This section describes a search for the biaxial strain in its plane that brings the ionisation energy of Bi4Te3S3 (single layer) to 5.64 eV, with a tolerance of 0.01 eV. All runs use PBE+D3(BJ) in VASP. The geometries are those obtained from an earlier relaxation with PBEsol. No setting other than 0, +0.8, +1.6 and +2.4 % can be used in a run.

At 0 %, a value of 5.44 eV is obtained in the first run. The first run was made at the extreme setting of the range, and the value obtained there was too low. Only settings on one side remain, so +1.6 % is run next. It gives 5.58 eV.

A linear estimate places the target at about +2.29 %. Since +2.4 % is the nearest setting available, the next run is made there, with a result of 5.64 eV. This result is accepted as within the tolerance, and the search is concluded.

The runs described in this section are collected below in the sequence in which they were made.

```
strain (%)  ionisation energy (eV)
0                             5.44
1.6                           5.58
2.4                           5.64
```